Target: a volume per atom of 12.02 Å³ ± 0.03 Å³ for Nb4CN2 (I4/mmm). Setting varied: biaxial strain in the (001) plane. Method: r2SCAN in VASP. Runs are available only at -1.5, -0.75, 0, +0.75 and +1.5 %.

We begin at 0 % and obtain 12.15 Å³. The current value is too high, and stretching a crystal usually gives it more volume. This points to -1.5 % as the next setting. It gives 11.89 Å³. The last two results, joined by a straight line, point to about -0.75 %. We run the nearest available setting, -0.75 %, and obtain 12.02 Å³. The value falls inside the tolerance, and the search ends here.